I looked for a crystal among 13 films that contain gallium whose electron affinity is 4.280 eV to within 0.040 eV, computing one at a time with r2SCAN in GPAW 26.7.0. The structures were relaxed with PBEsol beforehand. Here are the candidates with their band gap, taken from earlier calculations:

```
candidate         crystal structure                    film  band gap (eV)
AlGaAsN(11-20)                 P3m1                   7.0 Å           1.32
Ga2InAs2P(11-20)               P3m1                   6.1 Å           0.63
GaAs(110)               zinc blende                  10.0 Å           1.04
GaCuSe2(110)                  I-42d                   7.9 Å           1.40
AgGaS2(110)                   I-42d                  10.0 Å           2.10
Ga2BiSb(110)                      –  9 Å, Sb at the surface           0.47
Ga3AsP2(11-20)                 P3m1                   7.8 Å           1.40
Al4GaAs5(100)                  Imm2                   4.0 Å           2.19
AlGaBP3(010)                   Imm2                   7.2 Å           0.44
GaInAsP(11-20)                 P3m1                   8.1 Å           1.73
Ga4InAs5(100)                   I-4                   9.1 Å           1.03
GaInSbP(11-20)                 P3m1                   6.3 Å           0.89
Al2Ga3AsP4(010)                  Cm                   5.8 Å           0.64
```

For films that contain gallium, previous calculations show band gap and electron affinity mostly moving in opposite directions: a larger band gap, a smaller electron affinity. The choice follows from that.

AlGaAsN(11-20) goes first and gives an electron affinity of 3.766 eV. Fell short. Next, Ga2InAs2P(11-20), whose band gap is smaller at 0.63 eV, gives 4.728 eV. Linear estimate: the target sits at a band gap near 0.95 eV. Of the remaining candidates, GaInSbP(11-20) (0.89 eV) is closest, giving 4.398 eV. A linear estimate from the last two points gives a band gap of about 0.98 eV. Ga4InAs5(100) (1.03 eV) is nearest and gives 4.133 eV. Result: nothing found. To reach 4.280 eV, the crystal would need a band gap in the range 0.89 eV to 1.03 eV, judging by the runs so far and the search rule. None of the candidates not yet tried lies there. The closest was GaInSbP(11-20), with 4.398 eV.